We seek, among 9 crystals of space group P6_3/mmc, a crystal whose longitudinal speed of sound is 6.8 km/s, to within 0.1 km/s. Candidates are calculated one after another with PBEsol in Quantum ESPRESSO. Previous calculations supply the mean nearest-neighbour distance for all candidates. They are listed below.

| candidate | mean nearest-neighbour distance (Å) |
|---|---|
| AlCuO2 | 1.87 |
| Na3P | 2.87 |
| Li3As | 2.53 |
| Na3As | 2.94 |
| CaMoN2 | 2.18 |
| Na3Sb | 3.11 |
| LiNbS2 | 2.49 |
| InCuO2 | 1.91 |
| Ti3Al | 2.80 |

Among crystals of space group P6_3/mmc, a larger mean nearest-neighbour distance has in earlier results mostly gone together with a lower longitudinal speed of sound. The search draws on this tendency.

1. A first calculation for AlCuO2 gives a longitudinal speed of sound of 7.6 km/s.
2. This is too high, so a crystal with a larger mean nearest-neighbour distance comes next. It is CaMoN2, with a mean nearest-neighbour distance of 2.18 Å, and it gives 8.6 km/s.
3. Contrary to the rule of thumb, CaMoN2 takes the result further from the target. Other factors besides the mean nearest-neighbour distance must play a part. We go on. The next candidate, Ti3Al, has a larger mean nearest-neighbour distance of 2.80 Å, since the last result was too high. It gives 6.8 km/s.

The result falls within the tolerance around the target. This crystal is therefore the one looked for, found after three runs.